Among 14 crystals of space group P2/c, I looked for one with a band gap on the k-point mesh of 0.65 eV (within 0.07 eV), calculating candidates one by one with PBE+U in VASP 6.6.1. A gap below 0.1 eV counts as zero. The table below gives the formation energy of the candidates, taken from earlier calculations.

```
candidate	formation energy (eV/atom)
Li2Mn3GaO8	-2.123
CaNi2O4	-1.689
Mn3GaNi2O8	-1.785
RbNiMo2O7	-1.915
VAlW2O8	-2.473
Rb2VFeF8	-3.035
RbV2CrO7	-2.373
CsV2FeO7	-2.213
NaV2FeO7	-2.174
TlFe3O6	-1.449
Cr4PbO9	-1.838
NaVW2O8	-2.311
KV2FeO7	-2.212
RbV2FeO7	-2.213
```

For crystals of space group P2/c, previous results indicate that the formation energy and the band gap on the k-point mesh tend to move in opposite directions: where the formation energy is higher, the band gap on the k-point mesh is mostly smaller. This informs the order of candidates.

The first candidate is NaV2FeO7, with a calculated band gap on the k-point mesh of 2.21 eV. That is too high, so the next candidate should have a higher formation energy: CaNi2O4, at -1.689 eV/atom. It gave 0.34 eV. Draw a straight line through the last two points. It reaches the target at a formation energy of roughly -1.769 eV/atom. Mn3GaNi2O8, at -1.785 eV/atom, is the closest match left. It gives 0.51 eV. A linear estimate from the last two results points to a formation energy near -1.864 eV/atom. The closest remaining candidate is Cr4PbO9, at -1.838 eV/atom, which gives 0.46 eV. For Cr4PbO9, the outcome departed from the target instead of approaching it, indicating that the formation energy is only a rough guide. Since the result is below the target, I chose a crystal with a lower formation energy, namely RbNiMo2O7 (-1.915 eV/atom), which gave 0.00 eV. This result for RbNiMo2O7 runs against the expected trend, so the formation energy cannot be relied on entirely. Since the result is below the target, I chose a crystal with a lower formation energy, namely Li2Mn3GaO8 (-2.123 eV/atom), which gave 0.65 eV. This crystal is accordingly the one that was being looked for, and no further candidates need to be examined.